Question: which biaxial strain in the (001) plane brings the density of TaCuS3 (Pnma) to 5.896 g/cm³, within 0.020 g/cm³? We use PBEsol calculations in VASP to find out. The available settings are -1.2, 0, +1.2 and +2.4 %. No other values can be used.

We start at 0 %. The result is 5.955 g/cm³. The current value is too high. Because stretching a crystal usually lowers its density, the next setting is +1.2 %. This run gives 5.864 g/cm³. The target 5.896 g/cm³ lies between the results for 0 % and +1.2 %. These two settings are neighbours. Neither result is within the tolerance. The closest is +1.2 %, with 5.864 g/cm³. A straight line between the two results reaches the target at about +0.8 %.